Suppose we need the minimum direct gap of Si5SnC6 (R3) to be 3.266 eV, within 0.010 eV. Calculations with GFN1-xTB in tblite 0.8.0 tell us which strain along [0001] under uniaxial stress achieves this. Calculations are available only at the following settings: -3, -2, -1 and 0 %.

The first run, at 0 %, gives 2.969 eV. The opening run was placed at the edge of the range of settings. Its result fell short of the target, which leaves only the settings on one side to explore. Moving to -1 % gives 3.062 eV.

Following a straight line through the previous two results leads to about -3.2 %, so the next run is at -3 %. It gives 3.259 eV. The result lies within the tolerance of the target value, so no further runs are needed.

It is useful to see these runs side by side, so the table below repeats each of them in the order in which it was made.

| strain (%) | minimum direct gap (eV) |
|---|---|
| 0 | 2.969 |
| -1 | 3.062 |
| -3 | 3.259 |